To find the pressure at which Zn3TeC (Pmmm) had a density of 7.8 g/cm³, within 0.1 g/cm³, a series of LDA calculations was run in GPAW 26.7.0. The calculations were restricted to the settings 0, 4, 8 and 16 GPa, and no other values were accessible.

The first value obtained, at 0 GPa, was 6.8 g/cm³. The value so far was too low. Since pressure raises the density, the next run used 8 GPa, which gave 7.3 g/cm³. A linear estimate from the last two runs put the target at about 16.0 GPa, so the next run was made at the nearest available setting, 16 GPa. It gave 7.8 g/cm³. Since this fell within the tolerance, the search stopped after three runs.